## Searching crystals that contain gallium for a target maximum zone-centre phonon frequency without LO shift

Among 10 crystals that contain gallium, the crystal with a maximum zone-centre phonon frequency without LO shift of 222.02 cm⁻¹, within 20.00 cm⁻¹, was searched for by calculating candidates individually with PET-OMat-S in UPET 0.3.1. The bulk modulus of each candidate, as obtained in earlier calculations, appears in the table below.

| candidate | bulk modulus (GPa) |
|---|---|
| Ti2GaRh (Pmmm) | 142.46 |
| GaInAsN (Pmm2) | 79.38 |
| Al2GaAsP2 (Cm) | 73.40 |
| ScGaInN3 (P3m1) | 178.73 |
| GaInAsP (Pmm2) | 59.06 |
| Sc2AlGa3N6 (P2/m) | 191.61 |
| GaIn3SbAs3 (R3m) | 47.34 |
| GaAl3N4 (P-43m) | 185.98 |
| HfMnGa2 (Cmmm) | 93.37 |
| GdGa8Ru4 (I4/mmm) | 128.17 |

Earlier data for crystals that contain gallium suggest that the bulk modulus and the maximum zone-centre phonon frequency without LO shift vary together: where the bulk modulus is higher, the maximum zone-centre phonon frequency without LO shift is mostly higher as well. The choice of candidates followed this pattern. We began with Sc2AlGa3N6, for which the maximum zone-centre phonon frequency without LO shift was calculated to be 691.96 cm⁻¹. The result lies above the target. The next candidate, GaInAsP, has a lower bulk modulus (59.06 GPa) and gave 306.20 cm⁻¹. To lower the value, a candidate with a lower bulk modulus was selected. GaIn3SbAs3, with 47.34 GPa, gave 233.15 cm⁻¹. This crystal thus satisfies the target of 222.02 cm⁻¹ and concludes the search.